Question: at which pressure does the volume per atom of BaSe (rock salt) reach 32.37 Å³, within 0.20 Å³? Calculations with PET-OMAD-S in UPET are used to find out. We can set up runs at 0, 2, 4 and 8 GPa and at no other setting.

Starting at 0 GPa, the calculation gives 35.31 Å³.

So far the value is too high. Known from physics: pressure lowers the volume per atom. Next run uses 4 GPa and gives 32.42 Å³.

Target reached, and the search ends after two runs.